For Cs2O (R-3m), I searched for the thickness of a film with (11-20) faces that brings the band gap to 0.85 eV ± 0.01 eV. All runs used r2SCAN in VASP 6.6.1. Structural relaxation was done separately, with PBE, before these runs. I can only run calculations at the following settings: 4.3, 6.4, 8.5 and 10.7 Å.

Starting point: 4.3 Å, result 1.03 eV. Because the first result was too high at the extreme setting, only one side of the range is left to search. I took 8.5 Å next and obtained 0.86 eV. The result lies within the tolerance of the target, so no further runs are needed.